Ge (diamond): finding the strain along [111] under uniaxial stress for a given volume per atom

The task is to find the strain along [111] under uniaxial stress at which Ge (diamond) has a volume per atom of 24.29 Å³, within 0.02 Å³. The runs use PBE in VASP. The calculations can be done at 0, +0.75, +1.5 and +2.25 % and at no other setting.

A first calculation at 0 % yields 24.16 Å³. Because stretching a crystal usually gives it more volume and the current value is too low, the next setting to try is +1.5 %. This yields 24.42 Å³. A straight line through the last two runs reaches the target at about +0.75 %. The nearest available setting is +0.75 %. It gives 24.29 Å³. This lies within the tolerance. The search ends.